Finding the strain along [001] under uniaxial stress that sets the mean nearest-neighbour distance of Si9C (Cm)

We look for the strain along [001] under uniaxial stress at which Si9C (Cm) has a mean nearest-neighbour distance of 2.1831 Å, within 0.0010 Å. The runs use PBE in VASP. The available settings are -3.6, -2.4, -1.2 and 0 %. No other settings can be run.

A first calculation at 0 % returns 2.1884 Å. The value so far is too high. Since stretching a crystal usually moves its atoms apart, the next setting is -2.4 %. It gives 2.1763 Å.

The linear estimate is about -1.1 %. We use -1.2 %, the nearest setting, and obtain 2.1835 Å. This lies within the tolerance of the target. The search took three runs.